**Protocol: selecting one of the films that contain nitrogen by its ionisation energy**

Aim: a crystal among 9 films that contain nitrogen with an ionisation energy of 5.34 eV, within 0.10 eV. Method: MS2 in VASP, one candidate at a time. All structures used here had first been relaxed with PBE. Before starting, I collect the known band gap of each candidate from earlier calculations in a table.

| candidate | crystal structure | film | band gap (eV) |
|---|---|---|---|
| Ge2N2O(010) | Cmc2_1 | 11.7 Å | 1.951 |
| Sc2AlN3(10-10) | P-3m1 | 13.4 Å | 1.018 |
| AlN(10-10) | wurtzite | 5.4 Å | 2.743 |
| Si2N2O(010) | Cmc2_1 | 11.1 Å | 3.405 |
| Si2GeN4(010) | P2_1/m | 7.5 Å | 1.111 |
| Si3N4(0001) | P6_3/m | 5.9 Å | 2.546 |
| Al2B5N7(110) | – | 9 Å, Al at the surface | 0.428 |
| BN(110) | – | 9 Å, B at the surface | 2.773 |
| InN(11-20) | wurtzite | 7.1 Å | 0.574 |

In earlier results for films that contain nitrogen, the ones with a larger band gap have mostly shown a higher ionisation energy. This guides which candidate I try next.

The first candidate is Si2N2O(010), which gives 6.69 eV.

Too high. The next candidate has a smaller band gap: Si3N4(0001) (2.546 eV). The result is 6.25 eV.

Linear estimate from the last two results: the target at a band gap near 0.769 eV. The closest remaining candidate is InN(11-20), with 0.574 eV, and it yields 5.40 eV.

With this crystal the target is met, and I end the search after three runs.